Question: at which thickness of a hydrogen-capped film with (110) faces does the minimum direct gap of C (diamond) reach 5.53 eV, within 0.01 eV? Answered by calculations with GLLB-SC in GPAW 26.7.0. All structures were first relaxed with r2SCAN. Given: calculations can be carried out at 3.8, 5, 6.3 and 7.5 Å and at no intermediate or further setting.

The first run is at 7.5 Å and gives 5.27 eV. Since the first run already sat at an end of the range and came out too low, every remaining candidate lies on one side of it. Next: 5 Å. Result: 5.53 eV. This is close enough to the target, and the search ends here after two runs.